## Search for a given effective electron mass among crystals of space group Amm2 that contain oxygen

Among 10 crystals of space group Amm2 that contain oxygen, one is sought whose effective electron mass equals 0.40 mₑ, to within 0.02 mₑ. Candidates are calculated one after another with LDA, using VASP. The crystal structures used in these calculations had previously been relaxed with PBEsol. For each candidate the band gap is known from prior calculations, as set out below.

| candidate | band gap (eV) |
|---|---|
| BaZr2PbO6 | 3.37 |
| BaCaZr2O6 | 3.30 |
| Ba2SrTi3O9 | 2.00 |
| ZrHfSi2O8 | 2.79 |
| TaSbO5 | 1.17 |
| ZnCdGe4O10 | 0.99 |
| Zr2HfSnO8 | 2.90 |
| La2YScO6 | 3.23 |
| Zr2HfSiO8 | 3.40 |
| BaSrZr2O6 | 3.18 |

Prior results for crystals of space group Amm2 that contain oxygen suggest that the effective electron mass is mostly larger where the band gap is larger, and the search makes use of this relation.

1. The search begins with BaZr2PbO6, for which the calculation gives 0.61 mₑ.
2. The value lies above the target. The next candidate is therefore ZrHfSi2O8, with a smaller band gap of 2.79 eV, and its calculation yields 0.40 mₑ.

Accordingly, this is the crystal sought, and no further candidates need to be examined.